Search over pressure for a target lattice parameter a in YS (rock salt)

Which pressure gives YS (rock salt) a lattice parameter a of 5.4471 Å, within 0.0010 Å? Runs with PBEsol in Quantum ESPRESSO 7.5 are used to find it. Runs are available only at 0, 0.5, 1 and 1.5 GPa.

The first setting is 0 GPa. It gives 5.4560 Å.

So far the result is too high. Because pressure usually shortens the lattice parameters, the search moved to 1 GPa. That run gave 5.4388 Å.

From a straight line through the last two runs, the target lies at about 0.52 GPa. At 0.5 GPa, the nearest setting, the result is 5.4473 Å.

The target of 5.4471 Å is reached within the tolerance. The search ends here after three runs.